Here is a search problem. For In2Ag (I4/mcm), at which biaxial strain in the (001) plane does the in-plane stress come to -0.7 GPa within 0.1 GPa? The runs use PET-MAD-S 1.6 in UPET. Keep in mind that results can be obtained for -1, -0.5, +0.5 and +1 % only, so those are the settings we can check.

As a starting point we take -0.5 %, which gives -0.4 GPa. So far the result is too high. Here it helps that more stretching needs more tensile stress. Following that, we move to -1 %, which gives -0.7 GPa. That is close enough to the target of -0.7 GPa, and we can stop.